The question addressed was at what biaxial strain in the (001) plane the density of states near the Fermi level of UWB4 (Cmmm) would be 0.90 states/eV per atom, with a tolerance of 0.01 states/eV per atom. It was answered by a series of PBEsol calculations in FLEUR MaX-R8.1. No settings other than 0, +1, +2 and +3 % could be used for the runs.

Starting at 0 %, the calculation gave a value of 0.80 states/eV per atom. Because the opening run sat at an extreme of the range and its result fell short of the target, the search continued from the one side left open. Setting +2 % was tried next and yielded 0.86 states/eV per atom. Drawing a straight line through the two most recent results gave an estimate of about +3.3 %. At +3 %, the nearest setting available, the value was 0.90 states/eV per atom. This value satisfied the tolerance set for the target, and the search finished after three runs in total.